### Adjustment of the density of ScVSbP (P6_3mc) by variation of pressure

For ScVSbP (P6_3mc), the pressure was sought at which the density equals 5.763 g/cm³ to within 0.040 g/cm³, using Quantum ESPRESSO with PBE. Calculations are available only at 0, 5, 10, 15 and 20 GPa.

An initial calculation at 0 GPa resulted in 5.525 g/cm³. As the result is too low and pressure raises the density, the search was moved accordingly. With 10 GPa, 5.995 g/cm³ was obtained. A linear estimate from the last two results places the target near 5.1 GPa. The closest available setting is 5 GPa, which gave 5.774 g/cm³. The required value of 5.763 g/cm³ is reproduced within the tolerance. No further settings were tried.